# Tuning the density of GeSe (rock salt) by pressure

Using MACE-MPA-0 in MACE, we search for the pressure at which GeSe (rock salt) has a density of 5.55 g/cm³, to within 0.01 g/cm³. Calculations are available only at 0, 1, 2 and 3 GPa.

At 3 GPa, the first calculation yields 5.80 g/cm³. It is known that pressure raises the density. As the result was too high, the search moved to 2 GPa and obtained 5.72 g/cm³.

A straight line through the last two runs reaches the target at about -0.1 GPa. The nearest available setting, 0 GPa, gives 5.55 g/cm³. The target of 5.55 g/cm³ is thus met within the tolerance, and the search stops here.